Among 12 crystals that contain indium, we look for a minimum direct gap of 1.426 eV, allowing a tolerance of 0.060 eV. The minimum direct gap is computed with r2SCAN+D3(BJ) in VASP 6.6.1, one candidate at a time.

Earlier calculations provide the mean nearest-neighbour distance for every candidate. These values are collected below.

\begin{tabular}{lr}
\hline
candidate & mean nearest-neighbour distance (Å) \\
\hline
In5BiTe9 (Cm) & 2.90 \\
Ga2In2SeS3 (Cm) & 2.39 \\
Ga2In2Se3S (Cm) & 2.51 \\
In2Se3 (R-3m) & 2.70 \\
In2Se3 (P-3m1) & 2.70 \\
AlGa2In3Se3S3 (Cm) & 2.48 \\
GaInS3 (Cmc2\_1) & 2.33 \\
In5BiSe9 (Cm) & 2.69 \\
GaIn3Te4 (Pm) & 2.73 \\
In2BiSbTe6 (Pm) & 2.97 \\
In4Bi2Te8Se (Cm) & 2.90 \\
In5BiS9 (Cm) & 2.56 \\
\hline
\end{tabular}

The choice of the next candidate follows a tendency seen in earlier results for crystals that contain indium, where a larger mean nearest-neighbour distance mostly goes with a smaller minimum direct gap. Starting with AlGa2In3Se3S3, we obtain a minimum direct gap of 1.268 eV. Since the result is too low, the next candidate should have a smaller mean nearest-neighbour distance. We choose Ga2In2SeS3, with 2.39 Å, and obtain 1.415 eV. The result for Ga2In2SeS3, 1.415 eV, is within the tolerance, which completes the search after two runs.